### In search of the right pressure: the density of PtS (P4_2/mmc)

Calculations with PET-OMat-S, performed in UPET, are used to locate the pressure at which PtS (P4_2/mmc) has a density of 10.429 g/cm³, within 0.050 g/cm³. Within this study, a crystal can be computed at 0, 3, 6 and 12 GPa only.

An initial run is made at 0 GPa, and it gives 9.918 g/cm³. It is well established that pressure raises the density. As the current result was too low, the setting 6 GPa was the sensible next choice, and it returned 10.397 g/cm³. This meets the target within the tolerance, and two runs were needed in all.